Using PBEsol in Quantum ESPRESSO, we looked for the pressure at which the elastic constant C12 of Mg2Ge (antifluorite) equals 28 GPa to within 1 GPa. The calculations can only be carried out at 0, 1.5, 3 and 4.5 GPa, so the answer has to come from among these settings.

The search begins at 3 GPa, where the value is 33 GPa. That is above the target. To see which way the value moves, we also ran at 0 GPa and obtained 23 GPa. Fitting a straight line through the two most recent results gives about 1.5 GPa, and the nearest setting, 1.5 GPa, yields 28 GPa. The result is within the tolerance, which completes the search after three runs.